Finding the pressure at which Cd (hcp) reaches a wanted volume per atom

This search targets a volume per atom of 20.6 Å³ (within 0.1 Å³) for Cd (hcp), varying the pressure. All runs use PBE+D4 in the unnamed plane-wave code. Runs can be performed at 0, 1, 2, 3 and 4 GPa, but not at any intermediate setting.

Starting at 0 GPa, we obtain 21.3 Å³.

Given that pressure lowers the volume per atom, we step from a result that is too high to 2 GPa. There we find 20.6 Å³.

The result falls within the tolerance, and no further runs are needed.